Which of these 10 crystals of space group P-6m2 has a minimum direct gap of 0.8 eV, to within 0.1 eV? We find out by calculating candidates one after another with LDA in SIESTA 5.4.2. Earlier calculations give the following formation energy for each candidate.

| candidate | formation energy (eV/atom) |
|---|---|
| WSeS | -0.8051 |
| AlBN2 | -0.8581 |
| GePbC2 | 1.7501 |
| Mg5CdO6 | -2.7826 |
| SiSn | 0.1306 |
| Sc2GaInO6 | -2.9516 |
| Mg5HgO6 | -2.6451 |
| Mg5ZnO6 | -2.9126 |
| Mo2Se3S | -0.8050 |
| GaInSe2 | -0.5156 |

Among crystals of space group P-6m2, those with a higher formation energy mostly have a smaller minimum direct gap, judging by earlier results. That shapes which candidate we try.

Starting with WSeS, we get a minimum direct gap of 1.1 eV. That is too high, so we move to a crystal with a higher formation energy: GaInSe2, at -0.5156 eV/atom. It gives 0.3 eV. A straight line through the last two results puts the target at a formation energy of about -0.6965 eV/atom. Of the crystals left, Mo2Se3S comes nearest, at -0.8050 eV/atom, and it gives 0.8 eV. The search is done, since this crystal is the match. Total: three runs.